Which of 15 crystals that contain cadmium has a volume per atom of 15.3 Å³, within 0.8 Å³? Candidates are calculated one by one with PET-OMat-S in UPET 0.3.1.

Known in advance, the mean atomic mass of each candidate is listed below:

| candidate | structure | mean atomic mass (u) |
|---|---|---|
| CdZnS2 | Pm | 60.48 |
| CdGeSn4Se3S3 | P2/m | 82.75 |
| MgCdHg2Te3S | Amm2 | 119.09 |
| Cd2SbCl | P3m1 | 95.51 |
| Cd3NiS4 | Amm2 | 65.52 |
| CdW6SnSe6 | P-6 | 129.14 |
| RbCdBr3 | cubic perovskite | 87.52 |
| Zn2CdNiO4 | Amm2 | 45.73 |
| YCdGe | P6_3/mmc | 91.32 |
| Ba2CdB6O12 | R-3 | 30.66 |
| BeCd2Te3 | P3m1 | 102.77 |
| MgCd2Sn2S5 | Imm2 | 64.68 |
| ZnCd4Se5 | I-4m2 | 90.99 |
| Cd2Ge2Bi3P | C2 | 128.50 |
| CdSeO4 | Cmcm | 42.56 |

In earlier results on crystals that contain cadmium, mean atomic masses and volumes per atom mostly rise together: a higher mean atomic mass, a larger volume per atom. That guides the choice.

1. A first run on Cd2Ge2Bi3P returns a volume per atom of 32.5 Å³.
2. Above target, so CdZnS2 is chosen for its lower mean atomic mass of 60.48 u. It yields 23.1 Å³.
3. To bring the value down, the next candidate has a lower mean atomic mass: CdSeO4 (42.56 u). It returns 15.3 Å³.

At 15.3 Å³, CdSeO4 is close enough to 15.3 Å³. This took three runs in all.